The question is which pressure gives Ba2SnPbO6 (P4/mmm) a lattice parameter c of 8.3326 Å, allowing a deviation of 0.0090 Å. I answer it with VASP, at the PBEsol level. For this question I am restricted to runs at 0, 2.5, 5 and 10 GPa.

The run at 0 GPa comes first and gives 8.4378 Å.

The value so far is too high. Since pressure usually shortens the lattice parameters, I move to 5 GPa, which gives 8.3378 Å. This result lies close enough to 8.3326 Å, and the search ends after two runs.